# Finding the pressure that gives Ge3SnTe2S2 (P4/mmm) a chosen density

The task is to find the pressure at which Ge3SnTe2S2 (P4/mmm) has a density of 5.64 g/cm³, to within 0.01 g/cm³. The calculations use r2SCAN in VASP. Only the following settings are available for runs: 0, 0.5, 1, 1.5 and 2 GPa.

Starting at 0.5 GPa, we find 5.50 g/cm³. Here pressure raises the density. With the value so far too low, that places the next run at 1 GPa, and the result there is 5.55 g/cm³.

If the value changes linearly, the target lies at about 1.90 GPa. So we take 2 GPa, the nearest setting, and find 5.63 g/cm³. That is within the tolerance, and the search is complete.